Finding the strain along [11-20] under uniaxial stress at which AlCuS2 (P6_3/mmc) reaches a set maximum zone-centre phonon frequency without LO shift

For AlCuS2 (P6_3/mmc), the maximum zone-centre phonon frequency without LO shift depends on the strain along [11-20] under uniaxial stress. Runs with r2SCAN in the unnamed plane-wave code find the strain along [11-20] under uniaxial stress that gives 507.42 cm⁻¹, within 0.60 cm⁻¹. Calculations can be done at -1.2, 0, +1.2 and +2.4 % and at no other setting.

Run 1 is at 0 %. It gives 503.07 cm⁻¹. The value is too low. One run does not show the direction. A second run at +2.4 % gives 496.14 cm⁻¹. Drawing a straight line through the last two results points to about −1.5 %. The next run is at −1.2 %, the nearest possible. It gives 507.28 cm⁻¹. This is close enough. The search stops.